I searched for the strain along [001] under uniaxial stress at which the transverse strain of Si2GeN4 (Pm) comes to 0.270 %, with a tolerance of 0.050 %, running PBEsol in VASP. Runs are only possible at -1.6, -0.8, +0.8 and +1.6 %, so I'll stick to those.

I started at +1.6 % and got -0.472 %. The current value is too low. I went to +0.8 % because a crystal that is stretched in one direction usually shrinks across it, and that run returned -0.239 %. A straight line through the last two runs reaches the target at about -0.95 %. The nearest setting I can use is -0.8 %, which gives 0.240 %. That is within the tolerance, so I stopped there.